## Finding the pressure that gives OsB2 (Pmmn) the wanted density

We seek the pressure at which OsB2 (Pmmn) attains a density of 12.705 g/cm³ to within 0.030 g/cm³, determining it through SevenNet-0 calculations in SevenNet. Only the settings 0, 4, 8 and 12 GPa are accessible to the calculations, which restricts the comparison to these points.

The search begins at 0 GPa, where the result is 12.515 g/cm³. The result so far was too low, and since pressure raises the density, the next run used 4 GPa, which gave 12.704 g/cm³. The result is therefore close enough to the target, and the search concluded after two runs.